## Finding a crystal with a given minimum optical phonon frequency among crystals of space group P-3m1 that contain carbon

Target minimum optical phonon frequency 41.24 cm⁻¹, tolerance 2.00 cm⁻¹, among 14 crystals of space group P-3m1 that contain carbon. Calculations one candidate at a time, PET-OMat-S in UPET. Bulk modulus of each candidate, from earlier calculations:

\begin{tabular}{lr}
\hline
candidate & bulk modulus (GPa) \\
\hline
Nb4Cr2C3 & 203.5 \\
HfNbAlC & 143.9 \\
Ta2WC3 & 339.6 \\
Ta2MoC3 & 314.7 \\
Hf3Ti3Al6C10 & 196.1 \\
Ge3C & 68.5 \\
Ti4Cr2CN & 179.3 \\
Hf4In2CN & 133.0 \\
Zr2VCN2 & 225.5 \\
Na4PdPtC4 & 48.7 \\
Hf2Ti4CN & 124.0 \\
Zr2HfCN2 & 228.8 \\
Ta2CrC3 & 255.1 \\
Ti3Ta3Al2C4 & 177.1 \\
\hline
\end{tabular}

The choice of candidate relies on earlier results for crystals of space group P-3m1 that contain carbon, in which a higher bulk modulus mostly came with a higher minimum optical phonon frequency.

1. First candidate: Ge3C, with a minimum optical phonon frequency of 46.90 cm⁻¹.
2. A lower bulk modulus should lower the result. Candidate Na4PdPtC4 (48.7 GPa) gives 42.03 cm⁻¹.

This crystal is the one sought. Search complete.